**Identification of a crystal with a specified surface energy among films that contain gallium**

Calculations with PET-OMAD-S in UPET were run one candidate at a time to find which of 12 films that contain gallium gives a surface energy of 1.00 J/m² within 0.05 J/m².

The table below records the mean nearest-neighbour distance of each candidate, as obtained in earlier calculations.

| candidate | crystal structure | film | mean nearest-neighbour distance (Å) |
|---|---|---|---|
| Sc2GaN3(10-10) | P-3m1 | 8.1 Å | 2.0178 |
| AlGaPN(010) | Cm | 8.7 Å | 1.9985 |
| Ga2InAs3(100) | I-4m2 | 6.2 Å | 2.4916 |
| AlGa4SbAs4(010) | Cm | 8.1 Å | 2.4612 |
| AlGaAsN(11-20) | R3m | 3.6 Å | 1.9751 |
| AlGaInSb3(100) | Imm2 | 8.9 Å | 2.6820 |
| Al2GaInP4(11-20) | R3m | 3.9 Å | 2.3215 |
| Ga2CuSiN4(11-20) | P-6m2 | 8.0 Å | 1.8283 |
| AlGaSbAs(11-20) | R3m | 8.5 Å | 2.5017 |
| GaSb(110) | zinc blende | 17.3 Å | 2.6375 |
| GaAs(11-20) | wurtzite | 6.1 Å | 2.4331 |
| Ga2Au(111) | antifluorite | 14.1 Å | 2.6177 |

Among films that contain gallium, earlier data showed mean nearest-neighbour distance and surface energy mostly moving in opposite directions: a larger mean nearest-neighbour distance usually meant a lower surface energy. Candidates were picked accordingly. The initial candidate, Sc2GaN3(10-10), yielded a surface energy of 2.80 J/m². Since the value exceeded the target, AlGaInSb3(100) was chosen for its larger mean nearest-neighbour distance of 2.6820 Å. The result was 0.50 J/m². A straight line through the last two results put the target at a mean nearest-neighbour distance of about 2.5376 Å. Of the remaining candidates, AlGaSbAs(11-20) came nearest (2.5017 Å) and gave 0.54 J/m². With the result too low, the search moved to a smaller mean nearest-neighbour distance: Al2GaInP4(11-20) (2.3215 Å), which gave 0.73 J/m². The search ended without a match. Based on the results so far and the rule that guided the search, the wanted crystal was expected to have a mean nearest-neighbour distance between 2.0178 Å and 2.3215 Å, but none of the untried candidates fell in that range. The closest result was that of Al2GaInP4(11-20), at 0.73 J/m².